# Looking through crystals that contain oxygen for a suitable bulk modulus

This part looks for a crystal among 15 crystals that contain oxygen whose bulk modulus is 155.21 GPa, with a tolerance of 7.00 GPa. Candidates are calculated one after the other with SevenNet-l3i5, using SevenNet 0.13.0.

The table below lists the formation energy of each candidate, taken from earlier calculations.

```json
[
  {"candidate": "SrPbS2O6 (Pm)", "formation energy (eV/atom)": -1.7415},
  {"candidate": "CaCdS2O8 (Amm2)", "formation energy (eV/atom)": -1.7770},
  {"candidate": "LuYSiGeO7 (P1)", "formation energy (eV/atom)": -2.9347},
  {"candidate": "Ba2ScZrO6 (Fm-3m)", "formation energy (eV/atom)": -3.0275},
  {"candidate": "Ca4AgAuO6 (C2/m)", "formation energy (eV/atom)": -1.9646},
  {"candidate": "Li4Ta3NbGe4O20 (Pm)", "formation energy (eV/atom)": -2.2872},
  {"candidate": "MgZnO2 (R-3m)", "formation energy (eV/atom)": -2.0026},
  {"candidate": "Al3BiAs2O12 (C2)", "formation energy (eV/atom)": -1.8061},
  {"candidate": "SiGe2SnO8 (Immm)", "formation energy (eV/atom)": -1.7901},
  {"candidate": "Ba3HfTi2O9 (P-3m1)", "formation energy (eV/atom)": -3.1769},
  {"candidate": "AlGaI6O18 (P3)", "formation energy (eV/atom)": -0.7448},
  {"candidate": "Hf2GeSnO8 (P2)", "formation energy (eV/atom)": -2.5400},
  {"candidate": "HfSiGe2O8 (P2)", "formation energy (eV/atom)": -2.2702},
  {"candidate": "CdSbO3 (R3)", "formation energy (eV/atom)": -1.2101},
  {"candidate": "CdBiO3 (R3)", "formation energy (eV/atom)": -1.0215}
]
```

Among crystals that contain oxygen, the bulk modulus has mostly been found to decrease as the formation energy becomes higher in earlier results, so this helped decide which candidate to try next. The first calculation is for CdBiO3 and gives 94.21 GPa. The value is too low. The next choice is therefore SrPbS2O6, which has a lower formation energy of -1.7415 eV/atom, and its result is 42.36 GPa. The result for SrPbS2O6 moved away from the target, against the rule of thumb, so the formation energy is not all that counts. The search goes on from here. Since the result is below the target, a crystal with a lower formation energy is chosen next. This is Ba2ScZrO6, whose formation energy is -3.0275 eV/atom, and it gives 132.46 GPa. Since the result is below the target, a crystal with a lower formation energy is chosen next. This is Ba3HfTi2O9, whose formation energy is -3.1769 eV/atom, and it gives 158.86 GPa. The result is within the tolerance, which means this crystal is the answer, found after four runs.